For LuScBr2O2 (P4mm), the biaxial strain in the (001) plane is sought at which the band gap equals 3.59 eV to within 0.01 eV. The calculations employ PBEsol and were run in CP2K 2026.2. The geometries were not relaxed in the present calculations. They had been relaxed earlier with PBE+D3(BJ). Runs are possible at -3.6, -2.4, -1.2 and 0 % and at no other settings.

The initial run was made at 0 % and produced 3.41 eV.
The starting setting was the most extreme one available. Its value fell short of the target. Settings on the far side do not exist, so the search moved the other way. With -2.4 %, the value is 3.57 eV.
The direction of the last step was correct, but its size was not sufficient. Proceeding further to -3.6 % gave 3.59 eV.
The search is therefore complete, having required three runs in total.